Which thickness of a film with (001) faces brings the band gap of PbF2 (Pnma) to 4.987 eV, within 0.008 eV? r2SCAN calculations in VASP are made at several settings to find out. The available settings are limited to 3.8, 7.6, 11.5 and 15.3 Å.

The search starts at 15.3 Å, which gives 4.881 eV. An end-of-range setting was used first. Its value was too low, and only one direction was left open. The next run, at 11.5 Å, gave 4.886 eV. Still short of the target after a step in the right direction, the search moves on to 7.6 Å: 4.988 eV. This meets the target of 4.987 eV within the tolerance, and the search stops after three runs.